At which pressure does the volume per atom of LiAlO2 (R-3m) reach 7.85 Å³, within 0.01 Å³? Calculations with PBEsol in ABINIT answer this. The search is limited to the settings 0, 1.5, 3 and 4.5 GPa, since runs are possible there and nowhere else.

The search starts at 3 GPa. The result is 7.93 Å³. So far the result is too high. It is known that pressure lowers the volume per atom. This points to 4.5 GPa as the next setting, which gives 7.85 Å³. That meets the target within the tolerance, so the search finishes with two runs.